### Search among crystals of four elements for a crystal with a given shear modulus

This search looked for a crystal among 13 crystals of four elements whose shear modulus was 68.9 GPa to within 3.0 GPa. Each candidate was calculated separately with MACE-MPA-0 in MACE.

For each candidate, mean nearest-neighbour distance was available from earlier calculations and is shown here.

\begin{tabular}{lr}
\hline
candidate & mean nearest-neighbour distance (Å) \\
\hline
Ta3Nb3C5N (Pm) & 2.1522 \\
BaZrNi8Sn2 (Cmmm) & 2.5506 \\
KNa2AuO (P4/mmm) & 2.5983 \\
HfWGe2O8 (Cmm2) & 1.9514 \\
BeCd5Se3S3 (P3m1) & 2.5002 \\
Zr2V2SeS7 (Cm) & 2.4139 \\
ZrTiFe2H2 (Amm2) & 1.8816 \\
Zr2HfTiSi8 (Amm2) & 2.5480 \\
Ba2TiTaO6 (P4/mmm) & 2.1858 \\
AuPtSn6Bi2 (C2) & 2.8586 \\
Ti2FeSnC (P4/mmm) & 2.1870 \\
Li2TaSbO6 (R3) & 1.9885 \\
Zn2BeHgS4 (P3m1) & 2.2912 \\
\hline
\end{tabular}

Candidates were picked using a trend seen in earlier results for crystals of four elements, where those with a larger mean nearest-neighbour distance mostly showed a lower shear modulus.

1. Starting with Li2TaSbO6, the result was 92.9 GPa.
2. To bring the value down toward the target, Ti2FeSnC was taken next for its larger mean nearest-neighbour distance of 2.1870 Å. The result was 67.3 GPa.

Its result lay close enough to the target of 68.9 GPa, so this was the crystal that was looked for.